Density of states near the Fermi level across crystals of space group Fm-3m: locating a match

Which of 13 crystals of space group Fm-3m has a density of states near the Fermi level of 0.348 states/eV per atom, within 0.020 states/eV per atom? Candidates are calculated one by one with LAK in VASP 6.6.1. Candidates and their mean nearest-neighbour distance, from earlier calculations:

| candidate | mean nearest-neighbour distance (Å) |
|---|---|
| La2ScTiO6 | 2.1588 |
| Y6Al2N | 2.6109 |
| AlCu3 | 2.5393 |
| AlNi3 | 2.4602 |
| AlMo3 | 2.7453 |
| Ta3Mo | 2.8684 |
| Sr2TiBiO6 | 2.1803 |
| NaNdZr2O6 | 2.2453 |
| Ba2CoMoO6 | 2.1539 |
| SrCaRu2O6 | 2.1462 |
| Si3Sn | 2.8384 |
| Sr2ZrFeO6 | 2.0974 |
| La2AlRuO6 | 2.0694 |

In earlier results on crystals of space group Fm-3m, mean nearest-neighbour distances and densities of states near the Fermi level mostly rise together: a larger mean nearest-neighbour distance, a higher density of states near the Fermi level. That guides the choice. Sr2ZrFeO6 comes first, with a density of states near the Fermi level of 0.423 states/eV per atom. Too high. A crystal with a smaller mean nearest-neighbour distance comes next: La2AlRuO6, at 2.0694 Å. It gives 0.337 states/eV per atom. The search ends here, after two runs. This crystal is the one sought.